**Which share of Ge replaced by Si brings TiCo6Ge6 (P6/mmm) to the desired lattice parameter a**

Using PBE in CP2K, I searched for the share of Ge replaced by Si at which the lattice parameter a of TiCo6Ge6 (P6/mmm) equals 4.9904 Å, within a tolerance of 0.0090 Å. Only the settings 0, 33.3, 50, 83.3 and 100 % can be run, and no values in between.

At 0 %, the first calculation gave 5.0419 Å.

With the extreme setting of the first run giving too high a result, every remaining candidate lay on a single side of it. Of these, 33.3 % was tried next, and the calculation returned 4.9900 Å.

As this is within the tolerance, no further runs were needed. The search took two runs in total.